Strain along [0001] under uniaxial stress as a handle on the density of Sn4TeSe4S3 (P3m1)

Let's find, for Sn4TeSe4S3 (P3m1), the strain along [0001] under uniaxial stress at which the density is 5.39 g/cm³, allowing 0.01 g/cm³ either way. The calculations are done with r2SCAN+D3(BJ) in VASP. Before guessing, remember that the setting can only be -3, -1.5, 0, +1.5 and +3 %, because those are the runs we are able to do.

The first run, at 0 %, gives 5.46 g/cm³.

Here is the reasoning. The value is too high, and stretching a crystal usually lowers its density. Following that, we pick +1.5 % and get 5.39 g/cm³. So we are within the tolerance of the target and can stop here.